The task is to find the share of Nb replaced by Ta at which Nb3Sb (Pm-3n) has a density of 11.047 g/cm³, within 0.300 g/cm³. The runs use r2SCAN in VASP 6.6.1. The calculations can be done at 0, 33.3, 66.7, 83.3 and 100 % and at no other setting.

The first run is at 66.7 %. It gives 13.036 g/cm³.

The result exceeds the target. To find the direction, a second run is made at 33.3 %. Result: 11.040 g/cm³.

The tolerance is met. The search stops here.